Among crystals that contain platinum, a crystal with the wanted Young's modulus

Among 16 crystals that contain platinum, the aim is to find a crystal with a Young's modulus of 209.80 GPa, within 6.00 GPa. The calculations use PET-OMat-S in UPET 0.3.1 and treat one candidate at a time. Values of the volume per atom for all candidates come from earlier calculations and are shown here.

```
candidate      structure  volume per atom (Å³)
Ta2PtWSi4             Pm                 15.14
Al6Ni2CuPt3         Cmmm                 13.69
Fe2CoPt             Pmm2                 12.68
Fe2NiPt             C2/m                 12.69
Ni2PtRuSi2Ge2         P1                 14.17
Pd3PtSi4            P4mm                 14.58
Al6CuPt3Rh2         Cmmm                 14.11
Fe2Co2Pt3           I4mm                 13.35
Cd3CoAgPt3          P4mm                 17.06
CoNi2PtGe4            Pm                 14.37
Ca2ZrPtO6           C2/m                 12.39
Al3PtRu2          P4/mmm                 13.85
Co2CuPt             Pmmm                 12.47
CoNi6Pt             Pmm2                 11.50
MnFeCo3Pt3          Pmmm                 12.72
Y3Pt4                R-3                 20.77
```

Since earlier results for crystals that contain platinum show that those with a larger volume per atom mostly have a lower Young's modulus, the volume per atom of each candidate offered a guide to where its Young's modulus would lie.

1. The first candidate is Al6CuPt3Rh2, and its Young's modulus comes out as 151.46 GPa.
2. With the value too low, a candidate with a smaller volume per atom follows. CoNi6Pt, whose volume per atom is 11.50 Å³, gives 205.09 GPa.

With this, the search has found the crystal it was looking for after two runs.